Identifying a crystal with a given effective electron mass among crystals that contain sodium

Which of 13 crystals that contain sodium has an effective electron mass of 0.554 mₑ, within 0.010 mₑ? The effective electron mass is calculated for one candidate at a time with PBEsol in SIESTA.

Values of the minimum direct gap are already available for all candidates from earlier calculations and are summarized in the following table.

```
candidate,structure,minimum direct gap (eV)
Na2YSe2F,Cmmm,1.562
NaCaHfNbO6,F-43m,2.383
K2Na3I5,I4/mmm,3.708
RbNaH2O2,Pm,2.545
NaScTeS,R3m,1.146
NaF,rock salt,6.120
NaLaTeSe,R3m,2.173
NaLi4Ag3S4,P-43m,1.103
NaYTeSe,R3m,2.146
Na2HCl,R-3m,4.014
Na2MgF4,I4/mmm,5.936
Na2AgSbBr6,Fm-3m,1.876
NaZr2BiO6,Pmm2,3.291
```

The choice of the next candidate follows a tendency seen in earlier results for crystals that contain sodium, where a larger minimum direct gap mostly goes with a larger effective electron mass. The search begins with NaLaTeSe. Its effective electron mass is 0.482 mₑ. This is too low, so a crystal with a larger minimum direct gap comes next: NaZr2BiO6, whose minimum direct gap is 3.291 eV. It gives 0.505 mₑ. A straight line through the last two results puts the target at a minimum direct gap of about 5.673 eV. Of the crystals left, Na2MgF4 comes nearest, with 5.936 eV, and gives 0.561 mₑ. With this result, the crystal sought has been found, after three runs in total.